### Finding the thickness of a film with (10-10) faces that gives Y2In (P6_3/mmc) a chosen mean nearest-neighbour distance

At which thickness of a film with (10-10) faces does the mean nearest-neighbour distance of Y2In (P6_3/mmc) reach 3.1748 Å, within 0.0020 Å? This section answers the question with PET-OMat-S calculations in UPET. The runs can only be made at the following settings: 4.6, 9.2, 13.8 and 18.5 Å.

A first calculation at 4.6 Å yields 3.1404 Å. The first run used a setting at one end of the range, and its value came out too low. Only settings on one side remain, so the next run uses 13.8 Å. It gives 3.1707 Å. The value moved toward the target, though not far enough. So we continue to 18.5 Å, which gives 3.1761 Å. The run at 18.5 Å gives 3.1761 Å, which is close enough to 3.1748 Å. In total, the search took three runs.